### Finding a crystal with a wanted minimum direct gap among crystals that contain magnesium

Which of 12 crystals that contain magnesium has a minimum direct gap of 2.7 eV, within 0.1 eV? We compute the minimum direct gap one candidate at a time with r2SCAN+rVV10 in VASP. Structures were relaxed beforehand with r2SCAN. Each candidate with its known mean atomic mass:

| candidate | mean atomic mass (u) |
|---|---|
| MgCdGe2O4 (Pm) | 43 |
| MgCu2S2 (I4/mmm) | 43 |
| MgSnO3 (R-3) | 38 |
| MgZnO2 (P3m1) | 30 |
| MgHgSe2 (R3m) | 96 |
| MgZnMo2O8 (P2) | 34 |
| Mg6Sb3As (R-3m) | 59 |
| Mg4Zn3O7 (R3m) | 29 |
| MgPbS2 (Pmmn) | 74 |
| MgCdPb2O4 (Pm) | 77 |
| MgZn7Se2S6 (P3m1) | 52 |
| MgHg4S5 (I-4) | 99 |

Following earlier results for crystals that contain magnesium, in which a higher mean atomic mass mostly came with a smaller minimum direct gap, the choice is made accordingly.

The search begins with MgHg4S5, at 0.5 eV. Too low. Next is MgCdGe2O4, with the lower mean atomic mass of 43 u, giving 1.9 eV. Below the target, hence Mg4Zn3O7 next, whose mean atomic mass of 29 u is lower. Result: 3.0 eV. By a straight line through the last two results, the target lies at a mean atomic mass of about 33 u. The closest remaining crystal, MgZnMo2O8 (34 u), gives 2.7 eV. The result is within tolerance, so this is the crystal sought, and the search ends after four runs.